# Which thickness of a hydrogen-capped film with (110) faces gives SnC (zinc blende) the wanted electron affinity

The task is to find the thickness of a hydrogen-capped film with (110) faces that brings the electron affinity of SnC (zinc blende) to 1.761 eV within 0.010 eV. I use PBE0@PBE in GPAW for each run. The geometries come from a prior relaxation with r2SCAN. For the calculations, I am limited to 3.6, 5.3, 7.1 and 8.9 Å.

I start at 3.6 Å, which gives 1.300 eV. I began with the setting at the end of the range. The value there is too low, so the remaining candidates all lie on one side, and I continue with 7.1 Å, which gives 1.793 eV. Since the results at 3.6 Å and 7.1 Å bracket the target, I run next at 5.3 Å, between the two, and get 1.756 eV. Answer: 5.3 Å. The value there, 1.756 eV, meets the target after three runs.